A wanted longitudinal speed of sound among crystals that contain phosphorus: work so far

The task is to find, among 9 crystals that contain phosphorus, a crystal whose longitudinal speed of sound is 6.0 km/s to within 0.1 km/s. Each candidate is calculated separately using UPET with PET-OMat-S.

Here is the mean atomic mass of every candidate, known in advance.

| candidate | mean atomic mass (u) |
|---|---|
| AlIn5As4P2 (Pmm2) | 80.2 |
| MgAs3P (Pc) | 56.0 |
| V2PSe (P-6m2) | 53.0 |
| MgCuP (P6_3/mmc) | 39.6 |
| CaMg2AsP (P3m1) | 38.9 |
| PdP2 (Pa-3) | 56.1 |
| Si3P4 (P6_3/m) | 29.7 |
| NaBiP2Se6 (P2_1) | 76.8 |
| Al5Sb2P3 (R3m) | 47.1 |

Among crystals that contain phosphorus, earlier results show that a higher mean atomic mass mostly goes with a lower longitudinal speed of sound. I let this guide which candidate to try. The first calculation, for MgAs3P, gives 4.5 km/s. The value is too low. So the next pick is CaMg2AsP, whose mean atomic mass is lower, at 38.9 u. It gives 6.0 km/s. With this result, I have found the crystal I was looking for, after two runs.